# A crystal with the target surface energy among films that contain magnesium

The question is which of 10 films that contain magnesium reaches a surface energy of 0.88 J/m² within 0.04 J/m². Each candidate gets its own PET-MAD-S 1.6+D3(BJ) calculation in UPET 0.3.1.

Below is the mean nearest-neighbour distance of each candidate, taken from earlier calculations.

```
candidate         crystal structure    film  mean nearest-neighbour distance (Å)
MgZn4SeS4(11-20)                R3m   3.9 Å                               2.2744
Mg2Ge(111)             antifluorite  11.1 Å                               2.7129
MgTa2O6(110)                 Pmn2_1   8.9 Å                               1.8663
MgCd2O3(11-20)                 P3m1   5.2 Å                               2.0061
Sr4MgZnN4(100)                 Cmmm   5.4 Å                               2.1521
BaMgC2O6(11-20)                R-3m   5.1 Å                               1.4872
MgZn3Hg2O6(100)                  C2  15.2 Å                               1.9699
MgSiO3(10-11)                   R-3  15.6 Å                               1.7803
Mg6Te5Se(10-10)               P-3m1  10.7 Å                               2.7156
Ba2MgSO6(110)                 Fm-3m   8.2 Å                               1.9311
```

Earlier results for films that contain magnesium show that those with a larger mean nearest-neighbour distance mostly have a lower surface energy. I use this to guide the choice.

1. I start with Ba2MgSO6(110), which gives 1.48 J/m².
2. To bring the value down I go to a larger mean nearest-neighbour distance: MgZn4SeS4(11-20) at 2.2744 Å gives 0.54 J/m².
3. The last two results define a straight line that reaches the target at a mean nearest-neighbour distance of about 2.1502 Å. Of the candidates not yet calculated, Sr4MgZnN4(100) (2.1521 Å) is closest, and its result is 0.66 J/m².
4. Going by a straight line through the last two results, the target lies near a mean nearest-neighbour distance of 1.9279 Å. The closest remaining candidate is MgZn3Hg2O6(100), at 1.9699 Å, which gives 0.88 J/m².

So this is the one, found after four runs.